**Search over strain along [010] under uniaxial stress for a chosen volume per atom of BaZrAl8 (C2/m)**

Question: at which strain along [010] under uniaxial stress does the volume per atom of BaZrAl8 (C2/m) reach 21.01 Å³, within 0.01 Å³? Answered with r2SCAN calculations in VASP. Runs are limited to 0, +1.2, +2.4 and +3.6 %.

Starting at 0 %, the result is 20.72 Å³. The value so far is too low. Since stretching a crystal usually gives it more volume, the next setting is +2.4 %, which gives 20.90 Å³.

From a linear estimate, the target lies at about +3.9 %. Running the nearest setting, +3.6 %: 21.01 Å³. That is near enough to 21.01 Å³, so the search ends after three runs.